I used PBEsol in GPAW 26.7.0 to find which of 17 point defects in crystals that contain barium reaches a maximum gap near the Fermi level of 4.79 eV. The tolerance was 0.20 eV, and each run covered one candidate.

I looked up the change in volume per atom for each candidate in earlier calculations. The table below lists them.

\begin{tabular}{lrrr}
\hline
candidate & crystal structure & defect & change in volume (\%) \\
\hline
BaSrI2F2 & P2\_1/m & S-doped, cell of 24 atoms & -0.8 \\
Ba2H3NO6 & P-62m & Y-doped, cell of 24 atoms & -9.9 \\
BaSnO2 & P4mm & 25\% In & 2.8 \\
BaSrScTaO6 & F-43m & Hf-doped, cell of 40 atoms & 0.5 \\
BaSrCa2Sn2 & Pmn2\_1 & K-doped, cell of 24 atoms & 1.3 \\
BaS & I4/mmm & 25\% Sb, +1\% biaxial strain in the (001) plane & 3.9 \\
Ba3CdF8 & Pm & K-doped, cell of 24 atoms & -0.3 \\
BaAg2S2 & P-3m1 & 16.7\% K & -0.8 \\
BaGa4Se7 & Pc & S-doped, cell of 24 atoms & -1.1 \\
Ba2PbO4 & I4/mmm & 12.5\% Cl & 16.2 \\
BaTe2 & I4/mcm & 12.5\% Cs & 1.8 \\
BaZrO3 & cubic perovskite & K-doped, cell of 35 atoms & -0.1 \\
Ba3Sc2S6 & I4/mmm & Sr-doped, cell of 33 atoms & -0.7 \\
BaCl2 & fluorite & Y-doped, cell of 24 atoms & -3.8 \\
BaAlBO3F2 & P-62c & 25\% La & -1.6 \\
K3BaSe2Cl & P4/mmm & S-doped, cell of 28 atoms & -0.2 \\
BaSrTi2O6 & Amm2 & 8.33\% F & 0.6 \\
\hline
\end{tabular}

Earlier results tell us something about point defects in crystals that contain barium. When the change in volume per atom is larger, the maximum gap near the Fermi level is mostly smaller. I relied on that.

1. The search began with K-doped BaZrO3. That gives 3.25 eV.
2. This falls short. Y-doped BaCl2 has a smaller change in volume per atom, −3.8 %, so I tried it next. It gives 4.86 eV.

So this is the crystal that meets 4.79 eV.